Biaxial strain in the (0001) plane at which GeC (P6_3mc) attains the wanted strain normal to the plane

The biaxial strain in the (0001) plane at which the strain normal to the plane of GeC (P6_3mc) reaches 0.50 % within 0.05 % is sought. It is determined by SCAN calculations with GPAW 26.7.0. Runs are restricted to -2, -1, +1 and +2 %, and no other settings can be used.

A first run is made at -1 %, giving 0.24 %. It is known that a crystal that is stretched in a plane usually gets thinner across it. With the current value too low, -2 % was therefore chosen next, and 0.48 % was obtained. This is within the tolerance, and the search ends.